# Tuning the band gap of BN (P-6m2) by number of layers

To find the number of layers at which BN (P-6m2) had a band gap of 4.886 eV, within 0.020 eV, a series of rSCAN calculations was run in GPAW 26.7.0. The crystal structures had been relaxed with rev-vdW-DF2 before these calculations were made. Runs could be performed only at 1, 2, 3 and 5 layers.

At 2 layers, the first run gave 5.007 eV.

Too high a value had been obtained, and with only one run the direction was unclear. At 5 layers, the second run gave 4.877 eV. The result lay within the tolerance of the target, so the search for 4.886 eV was complete after two runs.